For Al3Ga3In2N8 (Pm), we look for the biaxial strain in the (001) plane at which the band gap equals 1.004 eV to within 0.020 eV. Each run uses PBEsol+D3(BJ) in SIESTA 5.4.2. Before these calculations, all structures were relaxed with a different method, r2SCAN. Only the settings -3, -2, -1 and 0 % can be computed, and the search is restricted to them.

A first run at -1 % yields 1.109 eV. The first value is too high, and one point gives no direction. The run at 0 % returns 1.154 eV. The straight line through the last two results meets the target at roughly -3.3 %. Running at the nearest setting, -3 %, gives 0.973 eV. The results at -3 % and -1 % bracket the target. A run at -2 %, between the two, yields 1.048 eV. The search ends without a match. Settings -3 % and -2 % are neighbours, and their results enclose 1.004 eV, yet both fall outside the tolerance. Closest is -3 % at 0.973 eV. Linear interpolation puts the target near -2.6 %.